Search over pressure for a target volume per atom of CoRuSi4 (R-3m)

Calculations with PBEsol in VASP 6.6.1 are used to find the pressure at which the volume per atom of CoRuSi4 (R-3m) comes to 13.123 Å³, within 0.020 Å³. For this question, results can be obtained at 0, 2.5, 5 and 7.5 GPa only.

A first run was made at 0 GPa, giving 13.613 Å³. With the value so far being too high, the search is moved towards 5 GPa, because pressure lowers the volume per atom. This run gives 13.273 Å³. The linear estimate based on the last two runs is about 7.2 GPa. Since 7.5 GPa is the nearest available setting, it was chosen, giving 13.119 Å³. The value is accepted, since it falls within the tolerance of the target. The search ends after three runs.